ZnPbBiCl (P-6m2): density against biaxial strain in the (0001) plane

Task: find the biaxial strain in the (0001) plane at which ZnPbBiCl (P-6m2) has a density of 7.51 g/cm³, within 0.03 g/cm³. The runs use rev-vdW-DF2 in Quantum ESPRESSO 7.5. We can run the calculation at -2, -1, 0, +1 and +2 % only.

First run: 0 %. Result: 7.74 g/cm³.

The current value is too high. Physics tells us that stretching a crystal usually lowers its density. This points to +2 %, which gives 7.49 g/cm³.

This is within the tolerance. The search ends.

Exactly 7.51 g/cm³ would follow at about +1.84 %, by interpolation between the runs.